The goal is a band gap of 1.1 eV, within 0.2 eV, among 16 crystals of space group I-4. Each candidate is calculated in turn, using LAK in VASP. Prior to these calculations, each structure was relaxed using PBE. The table below lists the mean atomic mass of each candidate, which is already known.

| candidate | mean atomic mass (u) |
|---|---|
| Zr2SiGeO8 | 34.26 |
| HfSnTe4 | 134.60 |
| ZrHfSiGeO8 | 41.54 |
| ZrHfGe2O8 | 45.25 |
| LuTaSi2O8 | 45.01 |
| K2CdSiSe4 | 66.82 |
| LaScTa2O8 | 56.15 |
| VBi2AsO8 | 55.98 |
| AlGaCu2Te4 | 91.77 |
| SiGeS4 | 38.16 |
| TaNbAl2O8 | 37.98 |
| VBi2SbO8 | 59.89 |
| LuScTa2O8 | 59.15 |
| Nb3Si | 76.70 |
| LaTaSi2O8 | 42.00 |
| SrCaScVO6 | 31.96 |

For crystals of space group I-4, earlier results mostly pair a higher mean atomic mass with a smaller band gap. Candidates are picked with this in mind.

Starting from ZrHfGe2O8, the calculated band gap is 4.8 eV. Above target, so we choose a higher mean atomic mass. AlGaCu2Te4 (91.77 u) gives 1.0 eV. With this result, the crystal that was looked for is found after two runs.